### Locating a crystal with a set minimum direct gap among crystals that contain lead

This report covers a search among 12 crystals that contain lead for a minimum direct gap of 1.863 eV within 0.100 eV. Each candidate is calculated separately with PBE in VASP.

Earlier calculations give the following values of formation energy for the candidates.

| candidate | structure | formation energy (eV/atom) |
|---|---|---|
| Pb2SbI | P3m1 | −0.28 |
| BaZr2PbO6 | Cm | −2.89 |
| K2PbBr6 | P4/mnc | −1.14 |
| V2Pb2O7 | Fd-3m | −1.80 |
| Cu2PbO2 | I4_1/amd | −0.63 |
| GePbCl4 | R-3m | −0.91 |
| HfSi2PbN4O2 | P1 | −1.07 |
| SnPb4Se3S2 | R-3m | −0.53 |
| SrTi2PbO6 | I-42m | −2.73 |
| ZrHfPb2O6 | P4/mmm | −2.51 |
| GePb4Te2Se3 | Cm | −0.41 |
| Si2GePbO8 | P3m1 | −1.80 |

Guiding rule, from earlier results for crystals that contain lead: the formation energy and the minimum direct gap mostly move in opposite directions, so a higher formation energy points to a smaller minimum direct gap. BaZr2PbO6 is calculated first and gives 3.789 eV. The value exceeds the target. Next is K2PbBr6, which has a higher formation energy (−1.14 eV/atom). Result: 0.668 eV. Since the result is below target, V2Pb2O7 is chosen for its lower formation energy of −1.80 eV/atom. It gives 0.267 eV. Contrary to the guiding rule, V2Pb2O7 is further from the target. Other factors besides formation energy are involved, and the search goes on. Since the result is below target, SrTi2PbO6 is chosen for its lower formation energy of −2.73 eV/atom. It gives 1.930 eV. The value agrees with 1.863 eV within tolerance, which identifies this crystal as the one being searched for.